This memo tracks a search on GeS (single layer). The strain along a shortest lattice vector under uniaxial stress is varied until the ionisation energy is 5.053 eV within 0.003 eV. All runs use revPBE+SOC in GPAW 26.7.0. Geometry relaxation was done with a different method, PBE, before these calculations. The run grid is fixed at -1.5, -0.75, 0, +0.75 and +1.5 %. Points between these settings cannot be run.

The first run is at 0 %. It gives 5.039 eV. That is too low. One run does not show which way to go, so a second run is made at -0.75 %. It gives 5.047 eV.

A straight line through the last two runs reaches the target at about -1.31 %. The nearest available setting is -1.5 %. It gives 5.061 eV. No available setting hits the target. 5.053 eV lies between the results of the adjacent settings -1.5 % and -0.75 %, and both are outside the tolerance. The nearer one is -0.75 %, at 5.047 eV. A linear estimate places the target at about -1.07 %.